## Choosing a crystal with a set substitution energy from a group of tantalum-doped crystals that contain nitrogen

The question was which of 13 tantalum-doped crystals that contain nitrogen would reach a substitution energy of 1.843 eV, to within 0.100 eV. To answer it, the substitution energy was calculated for one candidate after another with r2SCAN, using the unnamed code.

From earlier calculations, the change in volume per atom of every candidate was already known. These values are listed below.

| candidate | crystal structure | defect | change in volume (%) |
|---|---|---|---|
| Nb5C2N3 | Cm | Ta-doped, cell of 30 atoms | 0.0 |
| Hf2CN | C2/m | Ta-doped, cell of 32 atoms | -0.7 |
| ZrVN2 | P-3m1 | Ta-doped, −4.5% biaxial strain in the (0001) plane, cell of 36 atoms | -0.3 |
| MoN | P6_3/mmc | Ta-doped, cell of 32 atoms | 0.5 |
| Zr2Ti3N5 | R-3m | Ta-doped, cell of 40 atoms | -0.7 |
| WMo7N8 | Pmm2 | Ta-doped, cell of 32 atoms | 0.5 |
| Hf4TiC2N3 | R3m | Ta-doped, cell of 30 atoms | -0.9 |
| Hf5N4 | R-3m | Ta-doped, cell of 36 atoms | -0.5 |
| W3Mo2N5 | Cm | Ta-doped, cell of 30 atoms | 0.3 |
| YNbN2 | P6_3/mmc | Ta-doped, cell of 32 atoms | -0.1 |
| Nb4N3 | I4/mmm | Ta-doped, cell of 35 atoms | -0.1 |
| PaN | rock salt | Ta-doped, cell of 54 atoms | -1.3 |
| Hf5TiN6 | P-3m1 | Ta-doped, cell of 48 atoms | -0.4 |

Since earlier results for tantalum-doped crystals that contain nitrogen mostly paired a larger change in volume per atom with a lower substitution energy, this was used to decide which candidate to try.

For the first candidate, Ta-doped MoN, the substitution energy was -1.920 eV.

The value was too low. The next candidate therefore had a smaller change in volume per atom: Ta-doped Hf4TiC2N3, with -0.9 %, which gave 0.638 eV.

Since the result was below the target, I moved to a smaller change in volume per atom and took Ta-doped PaN (-1.3 %). This gave 1.787 eV.

The result for Ta-doped PaN was 1.787 eV, which met the target of 1.843 eV. The search took three runs.